Task: find the biaxial strain in the (100) plane at which the strain normal to the plane of Cd2Hg2Te3S (Pm) reaches -3.5 %, within 0.3 %. We answer this with PBEsol calculations in VASP. Pick the setting from this list: -2.4, -1.2, +1.2 and +2.4 %. Other values cannot be run.

First we calculate at -2.4 %. This gives 3.3 %. The current value is too high. Because a crystal that is stretched in a plane usually gets thinner across it, the next setting is -1.2 %. This run gives 1.7 %.

We draw a straight line through the last two results. It meets the target at about +2.7 %. We run at +2.4 %, the closest setting we have, and get -3.6 %. The result is within the tolerance. The search is done.